**Screening crystals that contain carbon by formation energy**

Which of 12 crystals that contain carbon had a formation energy of 0.416 eV/atom, within 0.040 eV/atom? We calculated one candidate after another with PBE in CP2K 2026.2. Earlier calculations had given the volume per atom for every candidate, as listed below.

```
candidate,structure,volume per atom (Å³)
Ta3WC4,C2/m,10.90
Ta4C3,R3m,12.30
Si3Ge2SnC2,Pmm2,17.18
Mo2AlC,P6_3/mmc,13.35
Ta5VC6,Pmmm,10.81
LaZrC4,C2/m,13.85
LiGe2C4,Amm2,12.48
CsRbTi4P2C2,I4mm,24.48
HfTaC,P3m1,14.98
SiCO4,I-4,10.63
Si2GeC,P6_3mc,15.58
TaSiC2,R3m,12.32
```

Earlier results for crystals that contain carbon showed that those with a larger volume per atom mostly had a higher formation energy, and this guided the choice. We started with Ta3WC4, which gave -0.497 eV/atom. Since the result was too low, we chose Si3Ge2SnC2, with a larger volume per atom of 17.18 Å³. It gave 0.431 eV/atom. This was the crystal the search had been looking for, found after two runs.